The biaxial strain in the (001) plane at which the strain normal to the plane of In4As3P (Pmm2) attains −3.0 %, within 0.3 %, was located by means of PET-MAD-S 1.6 calculations in UPET 0.3.1. Runs are available at -2.4, -1.2, +1.2 and +2.4 % and at no other settings.

The first calculation, at −2.4 %, gave 2.8 %.

It is known that a crystal that is stretched in a plane usually gets thinner across it. With the current value too high, the search moved to −1.2 %, where the result was 1.4 %.

From a linear estimate through the last two runs, the target should be reached at roughly +2.6 %. At +2.4 %, the closest accessible setting, the value was −2.9 %.

With this value inside the tolerance, the search was concluded.